Goal: a volume per atom of 25.1 Å³, to within 0.6 Å³. The candidates are 10 crystals that contain yttrium. PET-OMat-S+D3(BJ) calculations in UPET are run for one at a time. The table lists the known mean atomic mass of each candidate:

\begin{tabular}{lr}
\hline
candidate & mean atomic mass (u) \\
\hline
LaYO3 (P3m1) & 55.16 \\
YSbI6 (R3) & 121.51 \\
Y3Sc4N7 (C2/m) & 38.90 \\
Y2Sc3In2N7 (R3m) & 45.74 \\
Y2Si2O7 (P2\_1/c) & 31.45 \\
YScN2 (C2) & 40.47 \\
YScAlN3 (P3m1) & 33.81 \\
LaYSe3 (Pnma) & 92.95 \\
Y2O3 (R3m) & 45.16 \\
YSc3InN5 (Cm) & 40.86 \\
\hline
\end{tabular}

Among crystals that contain yttrium, a higher mean atomic mass mostly goes with a larger volume per atom. Earlier results show this. We use it to pick the next candidate.

1. The first candidate is Y3Sc4N7. Its volume per atom comes out at 12.6 Å³.
2. Too low. We move to a higher mean atomic mass and pick LaYSe3 (92.95 u). The result is 27.5 Å³.
3. That is too high. So a crystal with a lower mean atomic mass comes next: LaYO3, whose mean atomic mass is 55.16 u. It gives 14.9 Å³.

The search ends here without a match. From the results so far and the rule behind the search, the wanted crystal should have a mean atomic mass between 55.16 u and 92.95 u. None of the untried candidates falls in that range. The closest result came from LaYSe3, at 27.5 Å³.